The question is which of 12 crystals that contain cadmium has a longitudinal speed of sound of 4.46 km/s, within 0.08 km/s. I calculate the longitudinal speed of sound for one candidate at a time with SevenNet-l3i5 in SevenNet 0.13.0.

The table lists the known mean atomic mass of each candidate.

| candidate | mean atomic mass (u) |
|---|---|
| Cd6Te3Se2S (Cm) | 103.9 |
| MnCdTe2 (P4/mmm) | 105.6 |
| CdO (zinc blende) | 64.2 |
| ZnCd5SeS5 (P2) | 72.2 |
| MgCdW2O8 (P2) | 52.7 |
| MgGa4CdO8 (F-43m) | 38.8 |
| MgZn2Cd3Te6 (P31m) | 104.8 |
| ZnCd5Se3S3 (P3m1) | 80.0 |
| Mn2AlInCd2Cu2 (P4mm) | 75.4 |
| Sr5CdO6 (Pmmm) | 53.9 |
| MgZn3Cd2O6 (R3) | 45.1 |
| CdHg4S5 (Imm2) | 107.5 |

I guide the choice by a trend seen in earlier results for crystals that contain cadmium: those with a higher mean atomic mass mostly have a lower longitudinal speed of sound.

For the first candidate, ZnCd5SeS5, the result is 4.03 km/s. The value is below the target. I move to CdO, whose mean atomic mass is lower (64.2 u), and obtain 4.51 km/s. The result is close enough to 4.46 km/s, so this crystal is my answer.